Calculations with PBE in VASP 6.6.1 are used to find out at which biaxial strain in its plane the band gap of Sb2Te3 (single layer) equals 0.680 eV, within 0.020 eV. Only the following settings are available for runs: -3, -1.5, 0, +1.5 and +3 %.

We begin at -1.5 % and obtain 0.766 eV.

We are above the target and do not yet know in which direction the value falls, so a second run is made at +1.5 %. It yields 0.534 eV.

From a straight line through the last two points we estimate -0.4 %. The closest setting available is 0 %, giving 0.669 eV.

We have reached the target of 0.680 eV within the tolerance, which ends the search.